For CdGeSn2O4 (Cm), we look for the pressure that gives a minimum direct gap of 0.88 eV within 0.01 eV, using rev-vdW-DF2 calculations in VASP 6.6.1. We restrict the calculations to the settings 0, 1.5, 3 and 4.5 GPa, since the setup admits no others.

Starting at 0 GPa, we find 0.72 eV.

The first run uses the outermost setting and returns a value that is too low, so every remaining candidate lies on one side of it. The next run uses 3 GPa and gives 0.84 eV.

From a linear estimate through the last two points, the target lies at about 4.0 GPa. At the nearest setting, 4.5 GPa, we find 0.88 eV.

We accept 4.5 GPa, which gives 0.88 eV and thus meets the target after three runs.